Zr2Sn3Se10 (C2/m): biaxial strain in the (100) plane required for a given density

Task: find the biaxial strain in the (100) plane at which the density of Zr2Sn3Se10 (C2/m) reaches 5.72 g/cm³, within 0.01 g/cm³. Calculations use PBE+D3(BJ) in VASP 6.6.1. Runs can only be made at the following settings: 0, +1, +2 and +3 %.

The initial calculation is made at 0 % and returns 5.83 g/cm³. Status: the value is too high. It is known that stretching a crystal usually lowers its density. Setting +1 % lies on the side this indicates, and its result is 5.77 g/cm³. A straight line through the last two runs reaches the target at about +1.8 %. The nearest available setting, +2 %, gives 5.71 g/cm³. The search ends here, since the result is close enough to the target. Total: three runs.